## Which strain along [001] under uniaxial stress brings LaB6 (Pm-3m) to the set mean nearest-neighbour distance

The question is at which strain along [001] under uniaxial stress the mean nearest-neighbour distance of LaB6 (Pm-3m) comes to 1.864 Å, within 0.001 Å. It is settled by PBEsol calculations run in the unnamed plane-wave code. We can run at 0, +1, +2 and +3 %, nothing in between.

A first calculation at 0 % yields 1.847 Å. Stretching a crystal usually moves its atoms apart. With the current value too low, that points to +2 %, which gives 1.858 Å.

A linear estimate from the last two runs points to about +3.1 %. The closest available setting, +3 %, gives 1.863 Å. Close enough to 1.864 Å, and the search stops here.